### Tuning the minimum direct gap of SiGe2SnO8 (P2/m) through the biaxial strain in the (001) plane

Calculations with RPBE in GPAW are used to find the biaxial strain in the (001) plane at which the minimum direct gap of SiGe2SnO8 (P2/m) comes to 1.92 eV, within 0.01 eV. All geometries had first been relaxed with PBEsol, a different method from the one used here. The available runs cover -1, -0.5, 0, +0.5 and +1 % and nothing in between.

At 0 %, the first calculation yields 1.84 eV. To see which way the value moves after a first result that is too low, we add a run at +1 % and obtain 1.71 eV. The last two results, joined by a straight line, suggest about −0.62 %. At −0.5 %, the nearest setting on offer, the value is 1.92 eV. This lies close enough to the target to end the search.

The following table collects each run described so far, from first to last.

| strain (%) | minimum direct gap (eV) |
|---|---|
| 0 | 1.84 |
| 1 | 1.71 |
| −0.5 | 1.92 |